### Locating the shear strain between [001] and [110] that yields a desired Fermi velocity for VMn (CsCl type)

Using Quantum ESPRESSO with PBEsol, we search for the shear strain between [001] and [110] that brings the Fermi velocity of VMn (CsCl type) to 5.063 ×10⁵ m/s within 0.004 ×10⁵ m/s. The accessible settings are restricted to 0, +1.8, +3.6 and +5.4 %.

At 0 %, the initial calculation yields 5.086 ×10⁵ m/s.

The opening run at the edge of the range produced a value that is too high. With one side excluded, the search continues at +1.8 %, which yields 5.064 ×10⁵ m/s.

The result is close enough to the target of 5.063 ×10⁵ m/s, so no further runs are needed.